Which of 8 crystals of space group Amm2 has a formation energy of −0.8103 eV/atom, within 0.0600 eV/atom? I calculated the formation energy for one candidate at a time, using PBEsol in Quantum ESPRESSO. The mean nearest-neighbour distance for each candidate, from earlier calculations:

```
candidate,mean nearest-neighbour distance (Å)
NbInPb2O6,2.0338
KScHf2O6,2.0751
NbGaPb2O6,2.0404
HfTi3CN,2.1070
AgAu2Ge,2.8375
NbAlPb2O6,2.0478
NaNbS3,2.4178
CaCdS2O8,1.6239
```

The choice of candidates rests on earlier results for crystals of space group Amm2: those with a larger mean nearest-neighbour distance mostly have a higher formation energy.

1. First candidate: NbInPb2O6, giving −1.8174 eV/atom.
2. Too low. I moved to a larger mean nearest-neighbour distance with NaNbS3 (2.4178 Å), which gives −0.8782 eV/atom.
3. That is too low, so the next candidate has a larger mean nearest-neighbour distance: AgAu2Ge, at 2.8375 Å. It gives 0.0374 eV/atom.

The search is finished without a match. Going by the results so far and the rule that guided the search, the mean nearest-neighbour distance of the wanted crystal should lie between 2.4178 Å and 2.8375 Å, and none of the untried candidates lies in that range. The closest result was that of NaNbS3, at −0.8782 eV/atom. This took three runs in total.